Calculations with LDA in VASP are used to find at which share of O replaced by S the lattice parameter c of Zn5CdO6 (P3m1) equals 18.35 Å, within 0.10 Å. Calculations are available only at 0, 33.3, 50, 83.3 and 100 %.

At 50 %, the first calculation gives 17.32 Å. The result lies below the target. Since one run cannot show the direction, a second one is made at 33.3 %. It yields 16.92 Å. A linear estimate from the two latest runs gives about 93 %. Running at 100 %, the closest available setting, yields 18.83 Å. Drawing a straight line through the last two results puts the target near 83 %. The run is made at 83.3 %, the nearest available setting, and gives 18.34 Å. This meets the target of 18.35 Å within the tolerance, which ends the search.